The task is to find, among 12 films that contain aluminium, a crystal whose ionisation energy is 5.53 eV to within 0.05 eV. Candidates are computed one by one with r2SCAN in the unnamed code. Structural relaxation was carried out earlier with PBEsol and not repeated for these calculations. The following table collects the band gap of the candidates, as found in earlier calculations.

```json
[
  {"candidate": "Al3InAs4(010)", "crystal structure": "Cm", "film": "10.2 Å", "band gap (eV)": 1.72},
  {"candidate": "Al3Ga2Sb5(100)", "crystal structure": "C2", "film": "19.4 Å", "band gap (eV)": 0.60},
  {"candidate": "YAlO3(11-20)", "crystal structure": "R-3c", "film": "10.5 Å", "band gap (eV)": 4.77},
  {"candidate": "GaAlAs2(11-20)", "crystal structure": "R3m", "film": "6.0 Å", "band gap (eV)": 0.48},
  {"candidate": "AlGaIn2Sb4(11-20)", "crystal structure": "P3m1", "film": "11.2 Å", "band gap (eV)": 1.13},
  {"candidate": "AlGa2BAs4(11-20)", "crystal structure": "P3m1", "film": "5.8 Å", "band gap (eV)": 0.42},
  {"candidate": "Li2VAlO4(100)", "crystal structure": "–", "film": "10 Å, V at the surface", "band gap (eV)": 0.91},
  {"candidate": "AlAgS2(11-20)", "crystal structure": "P3m1", "film": "12.2 Å", "band gap (eV)": 1.97},
  {"candidate": "AlGaAg2As2I2(100)", "crystal structure": "C2", "film": "12.3 Å", "band gap (eV)": 1.18},
  {"candidate": "AlGa4As4P(010)", "crystal structure": "Cm", "film": "7.9 Å", "band gap (eV)": 1.32},
  {"candidate": "AlB2PN2(100)", "crystal structure": "Imm2", "film": "5.1 Å", "band gap (eV)": 0.99},
  {"candidate": "Al4SbP3(11-20)", "crystal structure": "R3m", "film": "8.0 Å", "band gap (eV)": 1.10}
]
```

In earlier results for films that contain aluminium, candidates with a larger band gap have mostly had a higher ionisation energy, which points the search in a useful direction.

Our first choice is AlGaIn2Sb4(11-20). Its ionisation energy is 4.93 eV.

That is too low, so next we take a crystal with a larger band gap: AlAgS2(11-20), whose band gap is 1.97 eV. It gives 6.02 eV.

Fitting a straight line to the last two results gives a band gap of about 1.59 eV for the target. The best match left is Al3InAs4(010), with 1.72 eV, and it gives 5.55 eV.

Since the result lies within the tolerance, this is the crystal sought and no further candidates need checking.